# Searching crystals that contain caesium for a wanted formation energy

The target is a formation energy of -1.6593 eV/atom, within 0.0300 eV/atom, among 10 crystals that contain caesium. Each candidate's formation energy is calculated in turn with LDA in the unnamed code.

For each candidate, the volume per atom is known from previous calculations:

| candidate | volume per atom (Å³) |
|---|---|
| Cs2TiBrCl5 (I4mm) | 27.275 |
| Cs3TaO8 (I-42m) | 17.328 |
| Cs2RbTaS8 (I-42m) | 26.518 |
| Cs2TiI4BrCl (Cm) | 35.186 |
| Cs2GeI5Br (I4mm) | 36.658 |
| CsNa4 (Immm) | 44.407 |
| Cs2Pb2I2BrCl3 (Pmmm) | 38.726 |
| Cs2TiI2BrCl3 (Cm) | 31.762 |
| Cs2Nb2I3Br3 (Amm2) | 32.343 |
| CsPbBrCl2 (P4/mmm) | 35.385 |

In earlier results for crystals that contain caesium, the formation energy was mostly higher where the volume per atom was larger. I took this as the guide for the search. First candidate: Cs2TiI2BrCl3, giving -1.8384 eV/atom. Below the target. Cs2TiI4BrCl has a larger volume per atom, 35.186 Å³, and gives -1.6512 eV/atom. This crystal is the one being sought, so the search ends after two runs.